The question is which of 10 crystals of space group Cm that contain tin reaches a bulk modulus of 60 GPa, with a tolerance of 3 GPa. Candidates are calculated individually with PET-OMAD-S in UPET 0.3.1. The table lists the formation energy of each candidate, taken from earlier calculations.

| candidate | formation energy (eV/atom) |
|---|---|
| Si3Ge2Sn3C4 | 0.4318 |
| Pd8Ge4SnPb3 | −0.4263 |
| TiSn3TeSe3S4 | −0.5398 |
| Si5Ge5Sn2 | 0.0759 |
| Si9SnC2 | 0.3458 |
| Si10GeSn | 0.0402 |
| Ge3Sn2Te4Se | −0.1897 |
| Ge11Sn | 0.0212 |
| Ge7Sn3C2 | 0.4259 |
| Si4Ge2SnC3 | 0.2367 |

Among crystals of space group Cm that contain tin, a higher formation energy has mostly gone with a higher bulk modulus in earlier results. The choice of candidates follows this trend.

1. For the first candidate, TiSn3TeSe3S4, the bulk modulus comes out as 37 GPa.
2. To bring the value up, Ge3Sn2Te4Se is calculated next, with a higher formation energy of −0.1897 eV/atom. It yields 37 GPa.
3. Below target. Next is Si5Ge5Sn2, chosen for its higher formation energy (0.0759 eV/atom), with the result 67 GPa.
4. On a linear estimate, the target corresponds to a formation energy of about 0.0139 eV/atom. Among the candidates not yet tried, Ge11Sn is closest with 0.0212 eV/atom. Its result is 60 GPa.

The result matches the target of 60 GPa within the tolerance, so this crystal is the one sought.